Using PBE+D3 in CP2K, we compute the ionisation energy of 8 films that contain tellurium one by one until a candidate reaches 5.380 eV within 0.030 eV. Before computing these values, we optimize the structures with PBEsol.

For each candidate, the band gap is known from earlier calculations, as the following table shows.

```
candidate           crystal structure                    film  band gap (eV)
HgTe(100)                 zinc blende                  11.5 Å            0.7
Mg2Zn2TeSe3(11-20)                  –  8 Å, Te at the surface            2.2
Hg6Te5Se(010)                      Cm                  13.7 Å            0.3
CdHgTeSe(11-20)                   R3m                   8.9 Å            1.0
Zn2Cd2TeSe3(010)                   Cm                   8.4 Å            1.7
ZnHg2Te2S(010)                   Imm2                   8.8 Å            0.6
Cd2TeSe(11-20)                    R3m                   6.7 Å            1.5
Zn3Cd2Te2S3(11-20)                R3m                   8.2 Å            1.6
```

We select candidates using earlier results for films that contain tellurium, in which a larger band gap mostly accompanies a higher ionisation energy.

HgTe(100) comes first, with a calculated ionisation energy of 4.784 eV. A larger band gap should raise the result, so we calculate Zn3Cd2Te2S3(11-20), with 1.6 eV, and find 5.368 eV. With this result inside the tolerance, the search identifies this crystal and concludes after two runs.